We looked for a crystal with a longitudinal speed of sound of 5.94 km/s, give or take 0.10 km/s, among 10 crystals that contain calcium. Candidates were calculated one by one with LDA in VASP.

From earlier calculations, the candidates have the following values of mean nearest-neighbour distance:

```
candidate,mean nearest-neighbour distance (Å)
CaO (rock salt),2.3595
CaCl2 (fluorite),2.8265
Ca2Pt3O8 (R-3m),2.0513
BaCaCl2F2 (P4mm),2.5921
CaMgFeH6 (F-43m),1.7332
Ca2TeSe (P4/mmm),3.0143
BaCaSn2O6 (P4/mmm),2.1745
CaClF (P4/nmm),2.4949
BaCaPt3O8 (R3m),2.0686
Ca3Tl2Cd (P-3m1),3.2136
```

For crystals that contain calcium, earlier results point to a rule: a larger mean nearest-neighbour distance usually means a lower longitudinal speed of sound. That guides the choice of candidates.

1. The first candidate is BaCaCl2F2, with a longitudinal speed of sound of 4.82 km/s.
2. That is too low, so next comes a crystal with a smaller mean nearest-neighbour distance: CaO, at 2.3595 Å. It gives 8.34 km/s.
3. The last two results, joined by a straight line, point to a mean nearest-neighbour distance near 2.5181 Å. Of the remaining crystals, CaClF fits best (2.4949 Å). Its result is 6.00 km/s.

This is the crystal the search was after, found after three runs.